At which pressure does AlGa2In3P6 (Pm) reach a density of 4.454 g/cm³, within 0.020 g/cm³? We settle this with PET-OMAD-S+D3(BJ) calculations done in UPET 0.3.1. The setup allows runs at 0, 1.5, 3 and 6 GPa only, and nothing in between.

The search begins at 3 GPa, with a result of 4.532 g/cm³.

Our current value was too high. Physics helps here: pressure raises the density. That fixes the side of the next setting, 1.5 GPa, and the run there gave 4.455 g/cm³. The value is within the tolerance, and we stopped the search at this point, after two runs in total.